Aim: among 12 crystals of space group P3m1 that contain sulfur, find one with a band gap of 1.810 eV, within 0.100 eV. Candidates are calculated one by one with PBEsol in GPAW 26.7.0. The structures used here were first relaxed with r2SCAN.

The table gives the known mean atomic mass of each candidate.

<table>
<tr><th>candidate</th><th>mean atomic mass (u)</th></tr>
<tr><td>Zn2BeS3</td><td>39.33</td></tr>
<tr><td>LiScS2</td><td>29.00</td></tr>
<tr><td>ZnCd2HgS4</td><td>77.38</td></tr>
<tr><td>Zn3BeS4</td><td>41.67</td></tr>
<tr><td>NaCu4Se2S2</td><td>55.47</td></tr>
<tr><td>Hg4Te2SeS</td><td>146.07</td></tr>
<tr><td>Cd4TeSe2S</td><td>95.91</td></tr>
<tr><td>Zn2BeSe2S</td><td>54.96</td></tr>
<tr><td>Zn4Te2SeS</td><td>78.47</td></tr>
<tr><td>ScCuS2</td><td>43.16</td></tr>
<tr><td>BePb2SeS2</td><td>94.42</td></tr>
<tr><td>NaCu4SeS3</td><td>50.26</td></tr>
</table>

Among crystals of space group P3m1 that contain sulfur, those with a higher mean atomic mass have mostly had a smaller band gap in earlier results. The choice follows this trend.

Starting with Hg4Te2SeS, the band gap comes out as 0.000 eV. Being below the target, this result points to a crystal with a lower mean atomic mass. Zn4Te2SeS, whose mean atomic mass is 78.47 u, gives 0.444 eV. Since the value is below the target, LiScS2 follows, with its lower mean atomic mass of 29.00 u. It gives 1.771 eV. That matches the target within tolerance. The search ends with this crystal.